## A search among crystals that contain selenium for a given maximum zone-centre phonon frequency without LO shift

We search 12 crystals that contain selenium for a maximum zone-centre phonon frequency without LO shift of 173.39 cm⁻¹. The tolerance is 7.00 cm⁻¹. Candidates are calculated one after the other with r2SCAN in VASP.

Earlier calculations provide the following values of volume per atom.

```
candidate             volume per atom (Å³)
Sn2TeSe (P4/mmm)                     29.92
HgSe (wurtzite)                      29.73
LuSe (rock salt)                     21.87
NiSe (P4_2/mmc)                      18.51
As2SeO2 (I4/mmm)                     14.24
CuAgSe (Cmcm)                        20.05
CdHg3Se4 (P-43m)                     29.50
Mg2SeS (P4/mmm)                      18.97
Cd2SeS (R3m)                         27.14
KNaSe (half-Heusler)                 32.43
Mg2HgSeS2 (P3m1)                     24.84
Mg6Te5Se (Cmmm)                      25.36
```

In earlier results for crystals that contain selenium, a lower maximum zone-centre phonon frequency without LO shift mostly comes with a larger volume per atom. Candidates are chosen with this in mind.

A first calculation, for Mg2HgSeS2, gives 341.92 cm⁻¹.

Since the value is too high, we try KNaSe. Its volume per atom of 32.43 Å³ is larger. The result is 158.94 cm⁻¹.

Linear estimate: a volume per atom of about 31.83 Å³. Nearest remaining candidate: Sn2TeSe, at 29.92 Å³. Result: 71.34 cm⁻¹.

Sn2TeSe breaks the rule of thumb. Its result lies further from the target. Other factors besides volume per atom matter. The search continues. Since the value is too low, we try Mg6Te5Se. Its volume per atom of 25.36 Å³ is smaller. The result is 213.80 cm⁻¹.

The last two results suggest, by a linear estimate, a volume per atom of about 26.65 Å³. Cd2SeS is closest among those left, at 27.14 Å³. It yields 262.96 cm⁻¹.

For Cd2SeS, the value went the wrong way. The volume per atom alone does not decide the result. We continue. Since the value is too high, we try HgSe. Its volume per atom of 29.73 Å³ is larger. The result is 174.33 cm⁻¹.

With 174.33 cm⁻¹, HgSe meets the target.